What biaxial strain in the (0001) plane brings the minimum direct gap of BN (P6_3/mmc) to 3.75 eV? We accept anything within 0.01 eV and find it with rev-vdW-DF2 calculations in VASP. The list of possible settings is short: -3, -2, -1 and 0 %. Nothing outside that list can be run.

First we try -1 %. The result is 3.60 eV. The value is below the target, and one point doesn't show us the direction. A second run at -3 % gives 3.76 eV. That falls within the tolerance, so we are done.